Using r2SCAN in VASP 6.6.1, we look for a crystal with an ionisation energy of 4.776 eV, within 0.100 eV, among 10 films with (110) faces. The candidates are calculated one by one.

The table below lists the band gap for each candidate, taken from earlier calculations.

<table>
<tr><th>candidate</th><th>crystal structure</th><th>film</th><th>band gap (eV)</th></tr>
<tr><td>ZnSnSb2(110)</td><td>I-42d</td><td>8.9 Å</td><td>0.230</td></tr>
<tr><td>ZnTe(110)</td><td>zinc blende</td><td>17.1 Å</td><td>2.053</td></tr>
<tr><td>TiSnS4(110)</td><td>Imma</td><td>7.5 Å</td><td>0.884</td></tr>
<tr><td>Nb2O5(110)</td><td>C2/m</td><td>3.7 Å</td><td>3.023</td></tr>
<tr><td>K2NaAlF6(110)</td><td>Fm-3m</td><td>5.7 Å</td><td>6.341</td></tr>
<tr><td>HgCdTe2(110)</td><td>Pmc2_1</td><td>4.0 Å</td><td>1.593</td></tr>
<tr><td>SrMgSe2(110)</td><td>P4/mmm</td><td>11.8 Å</td><td>1.744</td></tr>
<tr><td>Cs2YAgF6(110)</td><td>Fm-3m</td><td>10.0 Å</td><td>3.003</td></tr>
<tr><td>V2Zn2O7(110)</td><td>C2/m</td><td>10.1 Å</td><td>2.698</td></tr>
<tr><td>Na2PtH6(110)</td><td>Fm-3m</td><td>10.2 Å</td><td>4.098</td></tr>
</table>

We pick candidates with one trend in mind. In earlier results for films with (110) faces, a larger band gap mostly came with a higher ionisation energy.

Our first run is for V2Zn2O7(110), which gives 7.886 eV. The result is above the target. We therefore pick a crystal with a smaller band gap, TiSnS4(110) (0.884 eV), and get 6.394 eV. Since we are above the target, we move to a smaller band gap and try ZnSnSb2(110), with a band gap of 0.230 eV. This gives 4.711 eV. That is close enough to the target of 4.776 eV, so the search ends with this crystal after three runs.